Which of these 13 crystals that contain germanium has a longitudinal speed of sound of 3.180 km/s, within 0.100 km/s? I calculated the longitudinal speed of sound one candidate at a time with PET-MAD-S 1.6 in UPET. Each candidate's mean atomic mass is already available. The list:

| candidate | structure | mean atomic mass (u) |
|---|---|---|
| SiGe4C7 | Cm | 33.56 |
| SiGeSnN4 | P2_1/m | 39.35 |
| LuPdGe | P6_3mc | 118.01 |
| Si5Ge6Pb | P3m1 | 65.28 |
| Cu2HgGeTe4 | Ama2 | 113.84 |
| Hf3Rh3SiGe2 | P-6 | 113.06 |
| Ge2Pb5C3 | P3m1 | 121.73 |
| HfAuGe | I4/mmm | 149.36 |
| Cu3Ge | Cu3Au type | 65.82 |
| Ge3Sn3N8 | R3 | 49.01 |
| GeSn | wurtzite | 95.67 |
| TlAgGeF6 | F-43m | 55.43 |
| W2MoSi3Ge3 | I4mm | 85.09 |

For crystals that contain germanium, previous results show the longitudinal speed of sound is mostly lower where the mean atomic mass is higher. We use this to pick the next candidate.

1. Candidate 1 is Ge3Sn3N8, with a longitudinal speed of sound of 6.230 km/s.
2. Too high. Going to a higher mean atomic mass, I picked Ge2Pb5C3 (121.73 u), which gives 3.260 km/s.

This crystal fits the target of 3.180 km/s. The search ends here.